**A search over crystals that contain aluminium for a chosen value of formation energy**

Among 9 crystals that contain aluminium, we look for one with a formation energy of -0.30 eV/atom, within 0.04 eV/atom. The formation energy is calculated with PBEsol in VASP for one candidate after another. The volume per atom of each candidate is known from earlier calculations and is listed below.

<table>
<tr><th>candidate</th><th>volume per atom (Å³)</th></tr>
<tr><td>TiMnAl2O6 (R3)</td><td>9.55</td></tr>
<tr><td>AlIn4As3N2 (C2)</td><td>20.81</td></tr>
<tr><td>AlInBSb3 (Cm)</td><td>26.53</td></tr>
<tr><td>Al2Ga3P5 (R3m)</td><td>20.24</td></tr>
<tr><td>Al2GaIn2As5 (C2)</td><td>24.80</td></tr>
<tr><td>Al2B3Sb5 (R3m)</td><td>22.09</td></tr>
<tr><td>Sc2AlSi2 (Immm)</td><td>17.20</td></tr>
<tr><td>AlGa3Sb4 (Cm)</td><td>28.75</td></tr>
<tr><td>BaAl2In2 (Imm2)</td><td>26.01</td></tr>
</table>

We let earlier results for crystals that contain aluminium guide the choice. In those, a larger volume per atom mostly came with a higher formation energy.

Our first candidate, AlInBSb3, has a formation energy of 0.18 eV/atom.

Since we are above the target, we choose a crystal with a smaller volume per atom. Al2GaIn2As5, at 24.80 Å³, gives -0.31 eV/atom.

That is close enough to the target of -0.30 eV/atom, so this crystal is our answer.